**Locating the strain along [0001] under uniaxial stress at which WSi2 (P6_222) reached the desired refractive index at 193 nm**

The search concerned WSi2 (P6_222): at which strain along [0001] under uniaxial stress would its refractive index at 193 nm be 4.11, within 0.01? It was carried out with r2SCAN (shifted to the M06-2X gap) in VASP. Calculations could be performed at -1, 0, +1 and +2 %, and at these settings alone.

Starting at −1 %, the calculation gave 3.98. A value that was too low came from the first run, which had used the outermost setting. This left settings on a single side, and the run with 0 % that came next gave 4.09. The last step had gone the right way but not far enough, so the next run went further, to +1 %, and gave 4.15. Although the target of 4.11 lay between the results of the adjacent settings 0 % and +1 %, neither result fell within the tolerance. 0 % came closest, giving 4.09. Interpolating linearly between the two results, the target would have been reached at about +0.3 %.

For reference, every run of this search is collected below in chronological order.

```
strain (%),refractive index at 193 nm
-1,3.98
0,4.09
1,4.15
```